The target is an elastic constant C13 of 43.64 GPa, within 2.00 GPa. The candidates are 8 crystals that contain gallium. They are calculated one after the other with MACE-MPA-0 in MACE 0.3.16. Earlier calculations give the formation energy for each candidate. The values are listed below.

```
candidate           formation energy (eV/atom)
Ga2CdO4 (I-4)                           -1.769
Y4GaN5 (R-3m)                           -1.349
ScGaO3 (R3)                             -2.733
Ba2TaGaO6 (P4/mmm)                      -2.823
AlGaInSb3 (P3m1)                        -0.136
AlGa2N3 (P3m1)                          -0.840
GaInSb2 (P-4m2)                         -0.133
GaIn2Sb2As (P3m1)                       -0.159
```

For crystals that contain gallium, formation energy and elastic constant C13 mostly move in opposite directions in earlier results. A higher formation energy thus points to a lower elastic constant C13. This rule is limited to crystals that contain gallium. The search begins with AlGa2N3. The result is 60.49 GPa. Above target. We move to a higher formation energy and calculate AlGaInSb3, at -0.136 eV/atom. This gives 25.75 GPa. The value falls short. A lower formation energy should help, so GaIn2Sb2As (-0.159 eV/atom) is next. It gives 26.49 GPa. The search ends without a match. The results so far and the search rule place the wanted formation energy between -0.840 eV/atom and -0.159 eV/atom. None of the untried candidates falls in that range. The closest result was 60.49 GPa, for AlGa2N3.